# Setting the density of LaYAl2O6 (I-42m) through control of biaxial strain in the (001) plane

At which biaxial strain in the (001) plane the density of LaYAl2O6 (I-42m) reaches 5.92 g/cm³, within 0.01 g/cm³, is determined below by a series of PET-OMat-S calculations in UPET. The available runs are restricted to the settings -3, -2, -1 and 0 %.

A first calculation at 0 % gives 5.84 g/cm³. The last value was too low. Because stretching a crystal usually lowers its density, the search continued at -2 %, where the value is 5.99 g/cm³. The last two results, joined by a straight line, reach the target at roughly -1.1 %. At -1 %, the nearest available setting, the result is 5.91 g/cm³. This lies within the tolerance, and the search is complete after three runs.